**Biaxial strain in the (111) plane needed for a given isotopically pure lattice thermal conductivity at 300 K in CaF2 (fluorite)**

At which biaxial strain in the (111) plane does the isotopically pure lattice thermal conductivity at 300 K of CaF2 (fluorite) reach 8.77 W/(m K), within 0.30 W/(m K)? Calculations with PBEsol in VASP answer this. Calculations can be done for -1, 0, +1 and +2 % and for no other setting.

The search begins with a run at +2 %, which gives 6.95 W/(m K). The first run sat at the edge of the available settings. Its value came out too low. All remaining candidates lie on one side, and 0 % is next. It yields 9.62 W/(m K).

Drawing a straight line through the last two results gives about +0.6 %. The nearest setting we can use is +1 %. There the value is 8.30 W/(m K). The search ends without a match. Settings 0 % and +1 % are neighbours, and 8.77 W/(m K) falls between their results. Neither lies within the tolerance. Closest is +1 %, which gives 8.30 W/(m K). Interpolating between the two results gives about +0.6 %.